Target: a minimum direct gap of 1.305 eV (tolerance 0.006 eV) for AlGa4SbAs4 (Imm2), adjusted through the strain along [001] under uniaxial stress. Method: PBE0, VASP. The calculations used crystal structures that had been relaxed with PBE. Within this data set, the setting takes the values -3.6, -2.4, -1.2 and 0 % only.

The first run, at 0 %, gives 1.421 eV. A value that is too high at the very end of the range leaves only the settings on one side to be tried, and the search accordingly moved to −2.4 %, where the result was 1.350 eV. The last two results, connected by a straight line, meet the target at about −3.9 %. At −3.6 %, the closest available setting, the result is 1.304 eV. The deviation from the target of 1.305 eV is within the tolerance, and the search ends after three runs.

The complete set of runs, in the order performed, is given in the following table.

```
strain (%)  minimum direct gap (eV)
0                             1.421
−2.4                          1.350
−3.6                          1.304
```